This search varies the biaxial strain in the (0001) plane for CdSiN2 (R3m). The target density is 5.823 g/cm³, within 0.009 g/cm³. Each run is a calculation with PET-MAD-S 1.6 in UPET. The choice of setting is limited to -1, -0.5, 0, +0.5 and +1 %.

Run 1 is at 0 %. It gives 5.769 g/cm³. The value is too low. We know that stretching a crystal usually lowers its density. So we move to −1 %. The result is 5.868 g/cm³.

A straight line through the last two runs reaches the target at about −0.55 %. The nearest available setting is −0.5 %. It gives 5.821 g/cm³. This is within the tolerance. The search ends.